## Finding a target minimum optical phonon frequency among crystals with the Heusler structure

I tried to identify which of 13 crystals with the Heusler structure has a minimum optical phonon frequency matching 46.7 cm⁻¹ within 6.0 cm⁻¹. For this I ran PET-OMat-S calculations in UPET 0.3.1, one candidate at a time. For each candidate, the mean nearest-neighbour distance is known from earlier calculations, as shown in the following table.

| candidate | mean nearest-neighbour distance (Å) |
|---|---|
| Al2NiPt | 2.596 |
| Mn2ReSn | 2.632 |
| LaInCu2 | 2.974 |
| NbAlFe2 | 2.563 |
| GaCoW2 | 2.649 |
| VCo2Si | 2.456 |
| AlNi2Ag | 2.572 |
| MnRh2Sn | 2.725 |
| Sr2SmIn | 3.649 |
| TaCo2Ag | 2.613 |
| Li2MgSn | 2.884 |
| TiCo2Hg | 2.630 |
| AlNi2W | 2.557 |

Since earlier results for crystals with the Heusler structure show that a larger mean nearest-neighbour distance mostly means a lower minimum optical phonon frequency, I used the mean nearest-neighbour distance to decide where to look next.

1. For VCo2Si, the first candidate, I got a minimum optical phonon frequency of 193.0 cm⁻¹.
2. The value was too high. I therefore picked LaInCu2, with a larger mean nearest-neighbour distance of 2.974 Å, and got 74.1 cm⁻¹.
3. Since the result was above the target, I moved to a larger mean nearest-neighbour distance and tried Sr2SmIn (3.649 Å), which gave 45.2 cm⁻¹.

I took this crystal as the answer, having made three runs.